This search determines the strain along [0001] under uniaxial stress that gives Zn4TeSeS2 (P3m1) a density of 4.940 g/cm³ within 0.006 g/cm³. Each run is a PBEsol calculation in GPAW 26.7.0. Only the following settings can be computed: 0, +1.5, +3 and +4.5 %.

Starting at 0 %, the result is 5.016 g/cm³. The last result is too high. Given that stretching a crystal usually lowers its density, the search moves to +1.5 %. This setting yields 4.979 g/cm³. A linear estimate based on the last two runs gives roughly +3.1 %. The next run uses +3 %, nearest to that, and yields 4.940 g/cm³. The result lies close enough to the target of 4.940 g/cm³, so no further run is needed.